## Search over biaxial strain in the plane normal to [001] for a target band gap in GaAs (zinc blende)

The task is to find the biaxial strain in the plane normal to [001] at which the band gap of GaAs (zinc blende) reaches 0.44 eV, within 0.01 eV, using PBEsol calculations in the unnamed plane-wave code. Runs are possible at -0.5, 0, +0.5, +1, +2 and +3 % only, so the answer has to be one of these settings.

A first run is made at 0 % and gives 0.42 eV.
Since the value is below the target and a single run gives no direction, a second run follows at +1 %, giving 0.27 eV.
Moving the wrong way, the value drifted from the target, so the search turns to -0.5 %, which gives 0.44 eV.
This is within the tolerance, and the search ends after three runs.